Screening crystals that contain nitrogen for a target density of states near the Fermi level

The target is a density of states near the Fermi level of 0.06 states/eV per atom ± 0.01 states/eV per atom. Among 9 crystals that contain nitrogen, candidates are calculated one by one using PBE (PySCF). Prior values of mean atomic mass for every candidate are given in the table below.

| candidate | structure | mean atomic mass (u) |
|---|---|---|
| Al2Ga2PN3 | P3m1 | 33.30 |
| NbN | WC type | 53.46 |
| Ga3InSb3N | R3m | 87.91 |
| NbN | P-62m | 53.46 |
| TaNbN2 | P4/mmm | 75.47 |
| Zr2NCl | P-6m2 | 57.98 |
| HfWN2 | P-6m2 | 97.59 |
| Zr2Mn3Fe3N2 | P-4m2 | 54.28 |
| Cu6PdRuN2 | P4/mmm | 61.68 |

Candidates are ordered using a trend found earlier for crystals that contain nitrogen, in which a higher mean atomic mass mostly goes with a higher density of states near the Fermi level.

1. Starting with NbN (WC type), the density of states near the Fermi level is 0.11 states/eV per atom.
2. The next candidate, Al2Ga2PN3, has a lower mean atomic mass of 33.30 u, chosen because the last result was too high. Its result is 0.06 states/eV per atom.

This crystal is therefore identified as the one sought, and no further candidates are examined.